The target is a mean nearest-neighbour distance of 2.3664 Å ± 0.0004 Å for Si (P6_3/mmc). The strain along [1-100] under uniaxial stress is varied, and each setting is evaluated with PW91 in GPAW 26.7.0. Of all conceivable settings, runs are possible only at -1, -0.5, 0, +0.5 and +1 %.

The first run, at -0.5 %, gave 2.3581 Å.
As the result is too low and stretching a crystal usually moves its atoms apart, the search was moved accordingly. With +0.5 %, 2.3657 Å was obtained.
Since the target was approached but not reached, the setting was taken further to +1 %, where 2.3675 Å was obtained.
Between +0.5 % and +1 %, two adjacent settings, the target of 2.3664 Å is crossed, but neither result is close enough to it. The nearest value is 2.3657 Å, for +0.5 %. By linear interpolation, the target would be reached at about +0.69 %.